## Looking through crystals of space group C2/m for a target value of mean nearest-neighbour distance

Using VASP with r2SCAN, candidates among 15 crystals of space group C2/m are calculated one by one until one has a mean nearest-neighbour distance of 1.84 Å, within 0.04 Å. Already available for all candidates is the mean atomic mass:

```
candidate,mean atomic mass (u)
HfTiC2,62.6
Al5InN6,27.8
Zr5C2N3,52.2
Cd2Pb3Te5,148.4
Hg4Te2SeS,146.1
ZrNb2N3,53.2
CoSi,43.5
Hf2Ti6CN3,58.2
TiW2SnS8,65.9
Ti2CN,30.4
Ti3SiO8,25.0
ZrTi2MoGe4,71.7
AlGa,48.4
Na2LaYO4,42.2
YAl3O6,26.6
```

Among crystals of space group C2/m, a higher mean atomic mass mostly goes with a larger mean nearest-neighbour distance, according to earlier results. The choice follows this.

For Zr5C2N3, taken first, the mean nearest-neighbour distance is 2.30 Å. Since the value is too high, a crystal with a lower mean atomic mass is chosen next. This is Ti3SiO8, with 25.0 u, and it gives 1.85 Å. Close enough to 1.84 Å, so this crystal is the answer. Stopped after two runs.